# A chosen longitudinal speed of sound for GaAs (zinc blende), reached by varying the share of Ga replaced by In

We look for the share of Ga replaced by In that brings the longitudinal speed of sound of GaAs (zinc blende) to 4.16 km/s (tolerance 0.03 km/s), calculating with PET-OMat-S in UPET. Only a fixed set of settings can be run here: 0, 25, 50, 75 and 100 %.

At 100 %, the result is 3.97 km/s. We started at the end of the range, and the result came out too low. That leaves settings on one side only. Next is 50 %, which gives 4.17 km/s. That matches 4.16 km/s within the tolerance, so no more runs are needed.